Strain along [100] under uniaxial stress as a control on the density of Ge4PbO9 (C2)

This section traces a search for the strain along [100] under uniaxial stress at which the density of Ge4PbO9 (C2) equals 5.94 g/cm³, within 0.01 g/cm³, based on PBEsol calculations performed in Quantum ESPRESSO. Calculations are available only at the following settings: 0, +1.2, +2.4 and +3.6 %.

The search opens with a run at 0 %, which gives 5.97 g/cm³. The current value is too high, and the physics offers a clear guide here: stretching a crystal usually lowers its density. Following this, the search turns to +2.4 %, where the value is 5.91 g/cm³. A linear estimate from the last two results places the target near +1.2 %. We therefore run at +1.2 %, the closest available setting, and obtain 5.94 g/cm³. That result is close enough to the target, so no further runs are needed. In total the search took three runs.

All runs mentioned in this section appear in the table below, listed chronologically.

```
strain (%)  density (g/cm³)
0                      5.97
2.4                    5.91
1.2                    5.94
```